### Selection of a crystal by elastic constant C12 from crystals of space group P-6m2

Which of 12 crystals of space group P-6m2 has an elastic constant C12 of 103.9 GPa, within 4.0 GPa? We calculated the elastic constant C12 with PET-OMAD-S in UPET, one candidate at a time. The mean nearest-neighbour distance of each candidate, known from earlier calculations, is listed in the following table.

```
candidate  mean nearest-neighbour distance (Å)
Mg6GaSb                                 3.0702
Nb4Se3S                                 2.5447
TaNb2C3                                 2.2517
TaMo2CN2                                2.1812
TiMoSi2                                 2.5580
Ti4HgPbC2                               2.3328
TaNb5C6                                 2.2530
TaNb4CN4                                2.2063
HfAlWC                                  2.3352
TaNb5As6                                2.6101
Ti2IN                                   2.3667
TaNb4C5                                 2.2522
```

Among crystals of space group P-6m2, a larger mean nearest-neighbour distance has mostly been found together with a lower elastic constant C12 in earlier results, and the selection of candidates was guided accordingly. The calculation for Mg6GaSb, taken first, gives 32.1 GPa. To raise the result, we selected a crystal with a smaller mean nearest-neighbour distance: TaNb5As6, at 2.6101 Å. Its calculation yields 89.8 GPa. Linear estimation from the two most recent results points to a mean nearest-neighbour distance of about 2.4977 Å. Among the remaining crystals, Nb4Se3S, with 2.5447 Å, is closest and gave 103.1 GPa. This agrees with the target of 103.9 GPa within the tolerance, so this crystal is the one sought, identified after three runs.